La2SeCl2F2 (R-3m): setting the uniaxial stress by strain along [1-100] under uniaxial stress

For La2SeCl2F2 (R-3m), the uniaxial stress depends on strain along [1-100] under uniaxial stress. Which value gives −2.37 GPa, within 0.20 GPa? rVV10 calculations in the unnamed plane-wave code decide. We may pick from -2.4, -1.2, +1.2 and +2.4 %. No other setting can be run.

The search begins at +1.2 %, with a result of 1.06 GPa. We know that more stretching needs more tensile stress. The current value is too high. This points to −2.4 % as the next setting. The result is −2.36 GPa. Close enough. The target of −2.37 GPa is reached, and the search ends after two runs.